# Target lattice parameter b for Al5Cu (Pmmn): a search over pressure

The aim is to find the pressure at which Al5Cu (Pmmn) has a lattice parameter b of 13.58 Å, to within 0.01 Å. I use EAM in LAMMPS 22 Jul 2025. Available settings: 0, 1.5, 3 and 4.5 GPa. Calculations at other settings are not possible.

At 0 GPa, the result is 13.72 Å. Result so far: too high. It is known that pressure usually shortens the lattice parameters, which points to 1.5 GPa. That run gives 13.65 Å. From a straight line through the last two points, the target lies at roughly 3.0 GPa. I use 3 GPa and get 13.58 Å. It matches the target of 13.58 Å within the tolerance. Search complete.